# Candidate crystals of space group I-42m for a prescribed refractive index

Among 8 crystals of space group I-42m, the aim is to find one with a refractive index of 2.32, within 0.02. The refractive index is calculated with r2SCAN+D3(BJ) in the unnamed plane-wave code, one candidate at a time. The table below lists the band gap for each candidate. These values come from earlier calculations.

```
candidate   band gap (eV)
Zn2AlCuS4             2.3
Mg2AlAgS4             3.0
MgCu2SiS4             2.2
Zn2AlAgS4             2.5
Al2CuAgS4             1.9
Zn2AlAgSe4            1.7
Ca2AlAgS4             2.5
Sc2CuAgS4             1.6
```

Earlier results for crystals of space group I-42m show that the band gap and the refractive index mostly move in opposite directions. This trend guides the choice of candidates.

1. Zn2AlAgSe4 is calculated first. The result is 2.52.
2. The target lies below this value. The next crystal should have a larger band gap, and MgCu2SiS4, at 2.2 eV, is chosen. Its result is 2.47.
3. This result is too high. A crystal with a larger band gap is taken next. This is Zn2AlAgS4, with a band gap of 2.5 eV, and it gives 2.33.

It meets the target of 2.32 within the tolerance. The search ends after three runs.